This workflow searches 11 crystals of space group C2/m for one whose density equals 4.99 g/cm³ to within 0.20 g/cm³, calculating candidates one after another with PBE in SIESTA 5.4.2. The table below gives the mean atomic mass of each candidate, which is available before the search begins.

| candidate | mean atomic mass (u) |
|---|---|
| Ti5VC6 | 30.20 |
| Sr2LaTaAs4 | 99.35 |
| Al5Cu4Ag | 49.70 |
| Pb6SeS5 | 123.54 |
| Na | 22.99 |
| MoP2 | 52.63 |
| Mg | 24.30 |
| InCu7O4 | 51.97 |
| Al3Co2Cu | 43.73 |
| In3Ge2 | 97.94 |
| TiNbRe2 | 128.30 |

Since, among crystals of space group C2/m, the density has mostly been higher where the mean atomic mass is higher, the workflow takes this into account when choosing the next candidate.

For In3Ge2, the first crystal calculated, the density is 6.50 g/cm³. This is too high, so the next candidate should have a lower mean atomic mass. The choice is InCu7O4, whose mean atomic mass is 51.97 u, and it gives 5.86 g/cm³. With the last result too high, Al3Co2Cu is chosen next for its lower mean atomic mass of 43.73 u. Its calculation gives 5.72 g/cm³. Since the result lies above the target, a crystal with a lower mean atomic mass is taken next: Mg, at 24.30 u, which gives 1.77 g/cm³. With the last result too low, Ti5VC6 is chosen next for its higher mean atomic mass of 30.20 u. Its calculation gives 5.02 g/cm³. This crystal is therefore the one the search was looking for, and the search ends after five runs.